We have 13 point defects in crystals that contain gallium and want one with a change in volume per atom of -0.60 %, give or take 0.10 %. The change in volume per atom is calculated with PBE+D3(BJ), using GPAW 26.7.0, for one crystal at a time. The table below lists the distance to the site's neighbours of each candidate, taken from earlier calculations.

| candidate | crystal structure | defect | mean distance to neighbours (Å) |
|---|---|---|---|
| Ga3InSe2S2 | P3m1 | 25% Sb | 2.7518 |
| Ga4Se3S | P3m1 | Fe-doped, +2% biaxial strain in the (0001) plane, cell of 32 atoms | 2.3824 |
| GaInTeSe | R3m | Br-doped, −2.4% biaxial strain in the (0001) plane, cell of 28 atoms | 2.8248 |
| Ga8Te4Se3S | P3m1 | 3.12% Zn | 2.5610 |
| Ga4Te2SeS | P3m1 | Si-doped, cell of 32 atoms | 2.5444 |
| Ga3Te2Se | Cm | 25% As | 2.4751 |
| Ga4Te3S | P3m1 | Pb-doped, −2% biaxial strain in the (0001) plane, cell of 32 atoms | 2.8418 |
| Ga4TeSe2S | P3m1 | In-doped, cell of 32 atoms | 2.7068 |
| Ga4TeSeS2 | P3m1 | Sn-doped, cell of 32 atoms | 2.5683 |
| GaIn3Se3S | P3m1 | As-doped, cell of 32 atoms | 2.4621 |
| GaInSe2 | P-3m1 | Si-doped, −1.2% biaxial strain in the (0001) plane, cell of 32 atoms | 2.4484 |
| GaIn3Se4 | Pm | 16.7% Sn | 2.7307 |
| Ga8As7P | Pm | 12.5% Ge | 2.4990 |

The search is guided by a trend seen in earlier results for point defects in crystals that contain gallium, where a larger distance to the site's neighbours mostly goes with a larger change in volume per atom.

We begin with Fe-doped Ga4Se3S, which gives -1.44 %. That is too low, so we turn to a crystal with a larger distance to the site's neighbours: As-doped GaIn3Se3S, with 2.4621 Å. It gives -0.70 %. This crystal is the one we were looking for, since its result lies within the tolerance of the target.